The task is to find the biaxial strain in the (010) plane at which TiNbO4 (Pnc2) has a volume per atom of 11.52 Å³, within 0.01 Å³, using MACE-MPA-0 in MACE. Calculations are available only at the following settings: -1, -0.5, 0, +0.5 and +1 %.

The run at 0 % comes first and gives 11.48 Å³. Because stretching a crystal usually gives it more volume and the value so far is too low, +1 % is the setting to try next. It gives 11.57 Å³. Drawing a straight line through the last two results puts the target near +0.44 %. At +0.5 %, the nearest setting, the value is 11.52 Å³. With this value inside the tolerance, the search is complete after three runs.